The question here is at which strain along [001] under uniaxial stress the volume per atom of Ti4CN3 (Cmmm) reaches 9.599 Å³, within 0.006 Å³. Calculations with MACE-MPA-0 in MACE are used to answer it. Runs are possible at -0.8, 0, +0.8 and +1.6 % and at no other setting.

Starting at 0 %, the calculation gives 9.640 Å³.

The value so far is too high. Since stretching a crystal usually gives it more volume, the next run moves to -0.8 %, which gives 9.598 Å³.

This meets the tolerance, and no further runs are needed.

If one interpolates between the runs, the 9.599 Å³ mark would be hit at roughly -0.781 %.